# Finding the biaxial strain in the (001) plane that gives WMo2 (Fmmm) a chosen in-plane stress

For WMo2 (Fmmm), which biaxial strain in the (001) plane gives an in-plane stress of −4.123 GPa? Within 0.400 GPa is close enough. Calculations with SevenNet-l3i5 in SevenNet will tell. The available settings are -1.5, -0.75, +0.75 and +1.5 %. No others can be run.

At −0.75 %, the starting point, the value is −1.913 GPa. The current value is too high. It is known that more stretching needs more tensile stress. This points towards −1.5 %, which gives −4.050 GPa. This is within the tolerance, so the search ends.